### Finding the biaxial strain in the (0001) plane that gives Al2GaInO6 (R3) a wanted volume per atom

At which biaxial strain in the (0001) plane does the volume per atom of Al2GaInO6 (R3) reach 9.547 Å³, within 0.020 Å³? This is answered with PBE+D3(BJ) calculations in CP2K. The available settings are -3.6, -2.4, -1.2 and 0 %. Runs at other values are not possible.

Run 1 is at 0 %. It gives 9.860 Å³. Current value: too high. Because stretching a crystal usually gives it more volume, the search moves toward −1.2 %. Result: 9.697 Å³.

A linear estimate through the two latest runs points to about −2.3 %. Taking the nearest setting, −2.4 %, we obtain 9.539 Å³. The result falls within the tolerance. No further runs are needed.